Which pressure gives SrSe (rock salt) a minimum direct gap of 2.496 eV? A deviation of up to 0.020 eV is accepted. The minimum direct gap is calculated with PBE in VASP 6.6.1. Only 0, 2, 4 and 8 GPa are open to calculation.

At 4 GPa, the result is 2.647 eV.
The result lies above the target. Which way to move is not yet clear, so a second run follows at 2 GPa. It gives 2.726 eV.
The linear estimate from the last two runs is about 7.8 GPa. We take 8 GPa, the nearest available, and obtain 2.493 eV.
This is within the tolerance. The search ends.